Search over share of In replaced by Al for a target volume per atom in InP (zinc blende)

Sought here is the share of In replaced by Al at which InP (zinc blende) attains a volume per atom of 21.5 Å³, within 0.3 Å³, as calculated with GFN1-xTB in tblite 0.8.0. Runs are restricted to 0, 50, 75 and 100 %, and no intermediate settings can be computed.

With the first setting, 0 %, the value is 26.7 Å³. Because the opening run already used the outermost setting and came out too high, the search could move in one direction only. The next run used 50 %, with the result 23.8 Å³. A straight line through the last two runs reaches the target at about 90 %. The nearest available setting is 100 %, which gives 21.5 Å³. Since the result falls within the tolerance of the target, the search ends.